### Locating the biaxial strain in the (110) plane at which HfRuPb2O6 (I4/m) attains a given in-plane stress

For HfRuPb2O6 (I4/m), the question is which biaxial strain in the (110) plane brings the in-plane stress to -8.965 GPa, within 1.000 GPa. This is answered by calculations with PBEsol in VASP 6.6.1. Runs are limited to -2.4, -1.2, +1.2 and +2.4 %, and no intermediate settings are available.

Starting at +1.2 %, we obtain 4.512 GPa. So far the value is too high. It is known that more stretching needs more tensile stress. The search therefore moves to -1.2 %, which gives -5.165 GPa. A straight line through the last two runs reaches the target at about -2.1 %. The nearest available setting is -2.4 %, which gives -11.019 GPa. The target of -8.965 GPa falls between the results obtained for -2.4 % and -1.2 %, two adjacent settings, and both miss it by more than the tolerance. The search therefore ends with -2.4 % as the closest setting, at -11.019 GPa. A straight line through the two results reaches the target near -2.0 %.